We want to find the pressure that brings the lattice parameter c of ZrHf2O6 (P-3m1) to 8.652 Å, within 0.007 Å. The lattice parameter c is calculated with r2SCAN, using VASP. The available settings are limited to 0, 5, 10 and 15 GPa, and no runs are possible between or beyond them.

The first run, at 0 GPa, gives 8.752 Å.

The value so far is too high. Since pressure usually shortens the lattice parameters, the next run moves to 10 GPa, which gives 8.652 Å.

The value falls within the tolerance of the target, which completes the search in two runs.